## Pressure and the lattice parameter a of Sc2Al2InN5 (Immm)

The pressure is varied until the calculated lattice parameter a of Sc2Al2InN5 (Immm) comes within 0.0010 Å of 3.0750 Å. All runs use SevenNet-l3i5 in SevenNet. Results may be obtained at 0, 1.5, 3, 4.5 and 6 GPa, but not at intermediate or other settings.

Starting at 0 GPa, the calculation gives 3.1011 Å. At this stage the result was too high. It is known that pressure usually shortens the lattice parameters. Accordingly, the search moved to 1.5 GPa, where the calculated value was 3.0943 Å. A linear estimate from the last two runs places the target near 5.8 GPa. The closest available setting is 6 GPa, which gives 3.0748 Å. This result lies within the tolerance, and the search ended.

The following table gives all runs in order of execution.

```json
[
  {"pressure (GPa)": 0, "a (Å)": 3.1011},
  {"pressure (GPa)": 1.5, "a (Å)": 3.0943},
  {"pressure (GPa)": 6, "a (Å)": 3.0748}
]
```